At which pressure does the band gap of AlAgO2 (P6_3/mmc) reach 1.641 eV, within 0.006 eV? Calculations with PBE in Quantum ESPRESSO answer the question. The geometries come from an earlier relaxation with PBEsol. Calculations are available only at 0, 2, 4 and 8 GPa.

The calculation at 0 GPa, the first in the series, gives 1.613 eV. At the first setting, which lies at the edge of the range, the value was too low. The search continues on the only side left, with 4 GPa, and the result is 1.675 eV.

Drawing a straight line through the last two results puts the target near 1.8 GPa. The run is made at 2 GPa, the nearest available setting, and gives 1.644 eV. Since the value is now within the tolerance, no further runs are needed. The search took three runs in all.